Among 11 crystals that contain scandium, the one with a density of states near the Fermi level of 1.36 states/eV per atom, within 0.04 states/eV per atom, was sought. The density of states near the Fermi level was calculated for one candidate at a time at the PBE level with VASP. Earlier calculations provide the volume per atom for every candidate. These values are given below.

| candidate | volume per atom (Å³) |
|---|---|
| Sc6BiSb (P-6m2) | 23.141 |
| ScNiAu2O4 (P-3m1) | 12.982 |
| ScNbIr6B (F-43m) | 14.430 |
| Li2ScTaRh4 (R-3m) | 14.639 |
| ScInAg2 (Heusler) | 19.672 |
| ScMnIn2Ni4 (R-3m) | 14.721 |
| ScTiN2 (Pmmn) | 10.457 |
| ScGa2Mo (Pmm2) | 17.402 |
| LaSc3 (Fm-3m) | 27.577 |
| YSc2Al2As5 (R3m) | 20.655 |
| ScGa5Co (P4/mmm) | 16.296 |

For crystals that contain scandium, earlier results indicate that the density of states near the Fermi level is mostly higher when the volume per atom is larger. This relation was applied in selecting the candidates.

The search was started with YSc2Al2As5, giving 0.18 states/eV per atom. Since the value fell short of the target, LaSc3, with a larger volume per atom of 27.577 Å³, was calculated next, yielding 1.65 states/eV per atom. As the value was too high, Sc6BiSb was taken next because of its smaller volume per atom of 23.141 Å³. A value of 1.39 states/eV per atom was obtained. Since this result lies within the tolerance, the search was concluded with this crystal.